I wanted to find the share of S replaced by Se at which the lattice parameter c of SnS2 (CdI2 type) reaches 5.98 Å, within 0.01 Å, using r2SCAN+D3(BJ) calculations in the unnamed plane-wave code. I can only run calculations at the following settings: 0, 12.5, 50, 87.5 and 100 %.

At 100 %, the first result was 6.23 Å. Because the first result was too high at the extreme setting, only one side of the range is left to search. I took 50 % next and obtained 6.12 Å.

The last step went the right way but not far enough, so I ran 12.5 % next. It gave 6.00 Å. I continued in the same direction to 0 %, since the previous step had not gone far enough. It gave 5.95 Å. I found no setting that gives 5.98 Å within the tolerance. The settings 0 % and 12.5 % are adjacent, and their results lie on either side of the target without reaching it. Of the two, 12.5 % comes closest with 6.00 Å. Interpolating linearly, the target would be reached at about 8 %.